Among 13 crystals that contain carbon, the search looks for a density of 5.9 g/cm³, allowing 0.3 g/cm³. Each candidate is calculated separately with optB88-vdW in CP2K. The candidates and their known mean atomic masses:

| candidate | structure | mean atomic mass (u) |
|---|---|---|
| NbSi3C4 | P3m1 | 28.2 |
| Hf2C | CdI2 type | 123.0 |
| TaMoC2 | P4/mmm | 75.2 |
| WSiC2 | P3m1 | 59.0 |
| SiCN2 | Pmn2_1 | 17.0 |
| Si3SnPbC3 | R3m | 55.8 |
| ZrC | rock salt | 51.6 |
| Y2CF | R-3m | 52.2 |
| SnC | zinc blende | 65.4 |
| Si3C | P2/m | 24.1 |
| Si4Ge3Sn2C3 | P3m1 | 50.3 |
| SiC | Pmma | 20.0 |
| CO2 | C2/c | 14.7 |

Earlier results for crystals that contain carbon show that those with a higher mean atomic mass mostly have a higher density. This guides the choice of candidates.

1. Run 1: SiCN2, with a density of 3.1 g/cm³.
2. This is too low, so the next candidate has a higher mean atomic mass: Si4Ge3Sn2C3, with 50.3 u. It gives 4.8 g/cm³.
3. A straight line through the two latest results gives a mean atomic mass of about 71.8 u. TaMoC2 comes nearest with 75.2 u, and its result is 11.5 g/cm³.
4. The last two results define a straight line that reaches the target at a mean atomic mass of about 54.4 u. The next candidate, Si3SnPbC3 (55.8 u), gives 5.9 g/cm³.

The crystal meets the criterion, so no further candidate is needed. Total: four runs.